Crystals of space group R-3m screened for a target minimum direct gap

Calculations with PBEsol in SIESTA are used to search 11 crystals of space group R-3m. The target is a minimum direct gap of 0.689 eV, with a tolerance of 0.100 eV. One candidate is calculated at a time. Each structure had first been relaxed with a different method, PBE. For every candidate, the mean atomic mass is already known. The table lists it.

```
candidate    mean atomic mass (u)
SnPb4Se3S2                  124.9
YIn3N4                       61.2
Mg3ZnSi2O8                   23.0
ZrRuN2                       55.1
YAl3N4                       28.2
YGa3N4                       44.3
Sc4In3N7                     44.5
KYO2                         40.0
KLaO2                        52.5
Ge3Sn3N8                     49.0
Cs4NbInBr12                  94.3
```

The choice is guided by a trend. For crystals of space group R-3m, those with a higher mean atomic mass mostly show a smaller minimum direct gap. The first candidate is SnPb4Se3S2. Its minimum direct gap comes out as 0.247 eV. This is too low. The next candidate should have a lower mean atomic mass. We take Cs4NbInBr12, with a mean atomic mass of 94.3 u. It gives 0.492 eV. A straight line through the last two results puts the target at a mean atomic mass of about 69.7 u. Of the remaining candidates, YIn3N4 comes nearest, at 61.2 u. It gives 0.445 eV. The rule of thumb fails for YIn3N4. Its result lies further from the target. So the mean atomic mass is only a partial guide, and the search continues. As the last result was too low, the search moved to a lower mean atomic mass and took ZrRuN2 (55.1 u), giving 0.621 eV. With this result the target is met. The search ends here.